For Se2C (Pa-3), the density depends on the pressure. The search seeks a density of 3.734 g/cm³, within 0.050 g/cm³. The calculations use the unnamed code with r2SCAN+rVV10. Runs can be made at 0, 1.5, 3 and 6 GPa only.

The first run is made at 0 GPa. The result is 3.205 g/cm³. The last result was too low. In general, pressure raises the density. This led to 1.5 GPa as the next setting, with a result of 3.629 g/cm³. The direction was right, but the step was too short. A run at 6 GPa follows. The result is 4.298 g/cm³. Since the target lies between the values at 1.5 GPa and 6 GPa, the next setting is 3 GPa. It yields 3.903 g/cm³. No available setting met the tolerance. The target of 3.734 g/cm³ lies between the results for 1.5 GPa and 3 GPa, but neither is close enough. The closer result came from 1.5 GPa, with 3.629 g/cm³. A straight line between the two results reaches 3.734 g/cm³ at about 2.1 GPa.